Using MACE-MPA-0 in MACE, we search for the biaxial strain in the (0001) plane that brings the strain normal to the plane of YNbBe2Si2 (P-3m1) to -1.301 %, accepting any result within 0.100 %. Only the settings -2, -1, +1 and +2 % are available for runs.

A first run at +1 % yields -0.670 %. Our current value was too high. Physics helps here: a crystal that is stretched in a plane usually gets thinner across it. That fixes the side of the next setting, +2 %, and the run there gave -1.359 %. That meets the target of -1.301 % within the tolerance, which ends the search after two runs.